# The mean nearest-neighbour distance of Mn2ZnAu (P4/mmm) and the strain along [110] under uniaxial stress that delivers it

Calculations with PBEsol, run in GPAW, are used to find the strain along [110] under uniaxial stress that brings the mean nearest-neighbour distance of Mn2ZnAu (P4/mmm) to 2.6341 Å, allowing 0.0008 Å either way. Only certain settings are open to the calculations here, namely -1, 0, +1 and +2 %.

At 0 %, the starting point, the result is 2.6324 Å. At this point the value is too low. It is well established that stretching a crystal usually moves its atoms apart, so +1 % is the sensible next step. It gives 2.6344 Å.

That lies within the tolerance, and no further runs are needed. If we interpolate between the runs, the setting for exactly 2.6341 Å is about +0.85 %.